Finding a target formation energy among crystals that contain bismuth

The task: among 12 crystals that contain bismuth, find one with a formation energy of −1.70 eV/atom, within 0.07 eV/atom. Each candidate is calculated in turn with PBE in GPAW. For every candidate, the mean atomic mass is known in advance:

```
candidate        structure  mean atomic mass (u)
Cs2TlBiI6            Fm-3m                   144
K3Bi2PS6             P-3m1                    63
NaBiS2            I4_1/amd                    74
K4TaBiSb2O12        I4/mmm                    49
ScFeBi2O6               R3                    61
Li2AuBi              F-43m                   105
SiPbBi2               P3m1                   163
Ni3Cu2AgBi2           Pmm2                   104
Ni5CuBi2              Amm2                    97
BiSb3Te4Se2             Cm                   124
Mg2Bi         antifluorite                    86
Ga4BiSb3              Amm2                   107
```

Earlier results for crystals that contain bismuth show a trend. Those with a higher mean atomic mass mostly have a higher formation energy. This guides the choice. Candidate one is Li2AuBi. Its calculated formation energy is −0.46 eV/atom. Too high. We move to a lower mean atomic mass and pick K4TaBiSb2O12 (49 u). The result is −1.66 eV/atom. The result matches −1.70 eV/atom within the tolerance. The search among the crystals stops here.